## A target band gap among crystals that contain bromine

Among 14 crystals that contain bromine, one with a band gap of 6.383 eV is sought, within 0.300 eV. The band gap comes from G0W0@PBE runs in VASP, one candidate after the other. Atomic positions and cells were first relaxed with PBEsol. The table lists the known mean atomic mass for each candidate.

\begin{tabular}{lr}
\hline
candidate & mean atomic mass (u) \\
\hline
Na2CuBr3 (P-3m1) & 58.21 \\
K2PdBr4 (P4/mmm) & 72.03 \\
Li3BrCl2 (I4/mmm) & 28.60 \\
Na3BrCl2 (I4/mmm) & 36.63 \\
CdHBrO (P6\_3mc) & 52.33 \\
Sr2TiBr2N2 (I4/mmm) & 58.70 \\
KMgHBr2 (Pmmm) & 44.84 \\
CsCdBr3 (cubic perovskite) & 97.01 \\
Cs2PdBr6 (Fm-3m) & 94.63 \\
CsPbBr3 (cubic perovskite) & 115.96 \\
CsRbBr2 (P-3m1) & 94.55 \\
Cu2BrCl (P3m1) & 60.61 \\
Cs3I2Br (I4/mmm) & 122.07 \\
Li3BrCl2 (Immm) & 28.60 \\
\hline
\end{tabular}

The choice is guided by earlier results for crystals that contain bromine: where the mean atomic mass is higher, the band gap is mostly smaller.

1. Sr2TiBr2N2 comes first. Its band gap is 0.954 eV.
2. Too low. Next comes Li3BrCl2 (I4/mmm), with a lower mean atomic mass of 28.60 u. Result: 8.194 eV.
3. A linear estimate from the last two results gives a mean atomic mass of about 36.13 u. The closest remaining candidate is Na3BrCl2, with 36.63 u. It gives 7.474 eV.
4. A straight line through the last two results puts the target at a mean atomic mass of about 48.80 u. CdHBrO comes nearest among those left, at 52.33 u, and gives 3.336 eV.
5. Linear estimate: a mean atomic mass of about 40.77 u. Nearest remaining candidate: KMgHBr2, at 44.84 u. Result: 6.348 eV.

This is the crystal that was looked for, so the search ends.